Finding the strain along [100] under uniaxial stress that gives TiMoN (I4_1md) a chosen transverse strain

Runs with PBE in CP2K are used to find the strain along [100] under uniaxial stress that brings the transverse strain of TiMoN (I4_1md) to -0.396 %, within 0.100 %. The choice is limited to -2.4, -1.2, +1.2 and +2.4 %, since runs are possible only there.

Starting at -2.4 %, the value is 1.352 %. So far the result is too high, and a crystal that is stretched in one direction usually shrinks across it. The search therefore continues with +1.2 %, giving -0.389 %. The result is within the tolerance, and no further run is needed.